# Searching among crystals of space group Pm for a chosen density

The question here is which of 10 crystals of space group Pm has a density of 5.929 g/cm³, within 0.100 g/cm³. The density is calculated with r2SCAN+rVV10 in VASP 6.6.1, one candidate at a time.

The candidates and their known mean atomic mass are these:

```
candidate,mean atomic mass (u)
Ge2Sn2Te3Se,106
Sn4Te2Se3S2O,87
Sn4Te2SeS,105
PtSnSe2S2,89
Pb4Te2SeS,149
Ge4Te3S,88
Si3Ge11Sn2,70
W4TeSe4S3,106
WMoSeS3,76
Ge4Te2SeS,82
```

The choice is guided by a trend seen in earlier results for crystals of space group Pm: a higher mean atomic mass mostly comes with a higher density.

For W4TeSe4S3, the first candidate, the result is 8.590 g/cm³.

Since the result is too high, we move to Si3Ge11Sn2, whose mean atomic mass of 70 u is lower. Its result is 4.931 g/cm³.

From a linear estimate based on the last two candidates, a mean atomic mass of about 80 u should meet the target. The nearest remaining crystal is Ge4Te2SeS, with 82 u, and its result is 5.365 g/cm³.

Following a straight line through the previous two results leads to a mean atomic mass of about 98 u, so the next candidate is Sn4Te2SeS, at 105 u. It gives 5.967 g/cm³.

This is the crystal that was sought, so the search ends here.